We look for the biaxial strain in the (001) plane at which AlGa2InO6 (Cm) has a minimum direct gap of 2.53 eV. A difference of 0.02 eV is allowed. The runs use PBEsol in VASP 6.6.1. The choice is limited to -1.6, -0.8, 0, +0.8 and +1.6 %. A run at a setting in between is not possible.

The first run, at 0 %, gives 2.37 eV. This lies below the target. A second run at +0.8 % shows the direction. It gives 2.25 eV. A linear estimate puts the target at about -1.07 %. We choose the nearest setting, -0.8 %. The run gives 2.47 eV. The linear estimate from the last two runs is about -1.24 %. The closest setting we can use is -1.6 %. There the result is 2.54 eV. It is within the tolerance. So four runs were enough to reach the target.